AlInO3 (P6_3/mmc): setting the in-plane stress by adjusting the biaxial strain in the (0001) plane

The aim was an in-plane stress of 3.51 GPa for AlInO3 (P6_3/mmc), within 0.70 GPa, by adjusting the biaxial strain in the (0001) plane. All runs were PBEsol calculations in the unnamed code. I should mention that I'm limited to -2, -1, +1 and +2 %, and runs at any other setting aren't possible.

To begin with I did a run at +2 % and got 5.91 GPa.

Because more stretching needs more tensile stress, a value that is too high tells you which side of the range to search. I therefore went to +1 % and got 3.12 GPa.

That falls within the tolerance, so no further runs were needed.

Exactly 3.51 GPa would, by interpolation between the runs, correspond to about +1.14 %.